Reaching a set surface energy in Mn2CoO3 (Immm) by changing the thickness of a film with (001) faces

The question is at which thickness of a film with (001) faces the surface energy of Mn2CoO3 (Immm) reaches 1.433 J/m², within 0.004 J/m². We answer it with PBEsol calculations in Quantum ESPRESSO. Any run has to use one of 4.5, 8.9, 13.4 and 17.8 Å. Settings in between are not available.

Run one, at 17.8 Å: 1.408 J/m².

The first run used a setting at the end of the range. Its result was too low. Only settings on one side remain. The next run uses 8.9 Å. It gives 1.431 J/m². That is inside the tolerance. No further runs are needed.